### Matching a required electronic permittivity among crystals of space group P-3m1

The search covers 14 crystals of space group P-3m1 for an electronic permittivity of 7.7 ± 0.2. Each candidate is calculated separately with PBEsol in Quantum ESPRESSO.

Earlier calculations give the band gap for each candidate:

```
candidate,band gap (eV)
MgZn2O3,1.90
Li6I3N,2.03
SrCa2Se3,1.90
BaSr2S3,2.09
SrCa2Te3,1.36
La2O3,3.79
CaBe2N2,1.85
Al2InN3,2.48
Sc2Al3InN6,1.16
Sr2HN,1.74
K2PdC2,1.33
SrCa2F6,6.99
K2NaCl3,5.01
SrMg2Sb2,0.88
```

The choice is guided by earlier results for crystals of space group P-3m1: where the band gap is larger, the electronic permittivity is mostly lower.

MgZn2O3 is calculated first and gives 4.5. The result is below target. Next is SrMg2Sb2, with a smaller band gap of 0.88 eV, giving 10.2. A straight-line estimate gives a band gap of about 1.33 eV. Of the remaining candidates, K2PdC2 at 1.33 eV is nearest. Result: 5.6. Estimating linearly, the target corresponds to a band gap of about 1.12 eV. Sc2Al3InN6, at 1.16 eV, is run next and gives 7.8. That meets the target within the tolerance. This crystal is the one sought, and the search ends here.